The aim here is to find the share of Pt replaced by Cu at which LaPt5 (P6/mmm) has a lattice parameter a of 5.386 Å, give or take 0.001 Å. Each run uses PET-OMAD-S in UPET 0.3.1. For this, the options are 0, 3.33, 6.67 and 10 %, with nothing outside that list.

The first run, at 10 %, gives 5.383 Å. Run one used an extreme setting, and its value was too low. That leaves settings on one side only, and 6.67 % comes next, giving 5.386 Å. This is close enough to 5.386 Å, and the search ends.